Among 9 crystals of space group Cmc2_1, which one has a band gap of 1.1 eV, within 0.2 eV? To answer this, we calculate the band gap with r2SCAN+rVV10 in VASP 6.6.1, one candidate after another. Each structure had first been relaxed with a different method, PBE.

For every candidate, the mean atomic mass is already known. The table lists it.

```json
[
  {"candidate": "PdPt2Se3", "mean atomic mass (u)": 122.25},
  {"candidate": "WP2", "mean atomic mass (u)": 81.93},
  {"candidate": "TaAlO4", "mean atomic mass (u)": 45.32},
  {"candidate": "Cs2Se3", "mean atomic mass (u)": 100.55},
  {"candidate": "ScTaO4", "mean atomic mass (u)": 48.32},
  {"candidate": "PdPt2Te3", "mean atomic mass (u)": 146.56},
  {"candidate": "LaTaO4", "mean atomic mass (u)": 63.98},
  {"candidate": "NbAlO4", "mean atomic mass (u)": 30.65},
  {"candidate": "MgTi2O5", "mean atomic mass (u)": 25.00}
]
```

Earlier results suggest a rule that holds for crystals of space group Cmc2_1. Where the mean atomic mass is higher, the band gap is mostly smaller. We follow this rule in choosing candidates.

1. First, TaAlO4 is calculated. Its band gap is 3.7 eV.
2. Too high. We move to a higher mean atomic mass and select Cs2Se3, with 100.55 u. There the value is 1.0 eV.

This crystal meets the requirement, and the search ends.